## Tuning the elastic constant C13 of B2AsN (P-4m2) by biaxial strain in the (001) plane

The aim is to find the biaxial strain in the (001) plane that brings the elastic constant C13 of B2AsN (P-4m2) to 96.71 GPa, to within 1.00 GPa. Calculations use PBEsol in Quantum ESPRESSO. We can run at -2, -1, 0, +1 and +2 % only.

First, at +1 %: 101.39 GPa. Too high so far. To find the right direction, a second run at -1 % is made, giving 112.12 GPa.

From a straight line through the two latest results, the target should lie near +1.9 %. The closest setting, +2 %, gives 96.50 GPa. The target of 96.71 GPa is thus met within the tolerance after three runs.